# Finding the biaxial strain in the (010) plane at which Sc2ZrAs2S2 (Pmmm) reaches a chosen strain normal to the plane

Using SevenNet with SevenNet-l3i5, several runs were made to find the biaxial strain in the (010) plane at which Sc2ZrAs2S2 (Pmmm) has a strain normal to the plane of -1.09 %, allowing a difference of 0.10 %. It should be kept in mind that runs are possible only at -3, -1.5, +1.5 and +3 %.

A first run is made at +1.5 %, and it gives -0.56 %. The current result is too high. From physics it is known that a crystal that is stretched in a plane usually gets thinner across it. Following this, the next run used +3 % and gave -1.07 %. Since this lies within the tolerance, no further runs are needed.